The question is which of 8 crystals of space group Pna2_1 has a density of 3.693 g/cm³, within 0.090 g/cm³. I calculated candidates one at a time using CHGNet 0.3.0 in the chgnet package. Known mean atomic mass of the candidates:

| candidate | mean atomic mass (u) |
|---|---|
| Al2O3 | 20.39 |
| ZnSnN2 | 53.03 |
| MgSiN2 | 20.10 |
| Ga2O3 | 37.49 |
| LiInSe2 | 69.93 |
| ZnGeN2 | 41.51 |
| Sc2O3 | 27.58 |
| ZnSiN2 | 30.37 |

Earlier results for crystals of space group Pna2_1 show that those with a higher mean atomic mass mostly have a higher density. I used this to guide the choice.

The first candidate is ZnGeN2, and its density comes out as 5.901 g/cm³. To bring the value down I chose MgSiN2, with a lower mean atomic mass (20.10 u). It gives 3.068 g/cm³. Linear estimate: mean atomic mass of about 24.82 u. Nearest candidate left: Sc2O3 (27.58 u), result 3.629 g/cm³. This crystal fits the target within the tolerance, and I stopped the search after three runs.